How to tune the mean nearest-neighbour distance of PtSnSe2S2 (single layer) through the strain along the line at right angles to a shortest lattice vector under uniaxial stress

For PtSnSe2S2 (single layer), we want to find the strain along the line at right angles to a shortest lattice vector under uniaxial stress at which the mean nearest-neighbour distance comes to 2.4682 Å, within 0.0004 Å. We answer this with calculations using PBEsol in GPAW. It helps to know from the start that runs are possible only at 0, +0.5, +1 and +2 % and at no setting in between.

The search starts at +0.5 %, where the result is 2.4624 Å. At this point the result is too low. Here a basic fact helps us: stretching a crystal usually moves its atoms apart. Following it, we choose +1 % for the next run and obtain 2.4646 Å. A linear estimate from the last two runs puts the target at about +1.82 %. The nearest setting we can use is +2 %, which gives 2.4683 Å. We have reached 2.4682 Å within the tolerance, and the search ends here.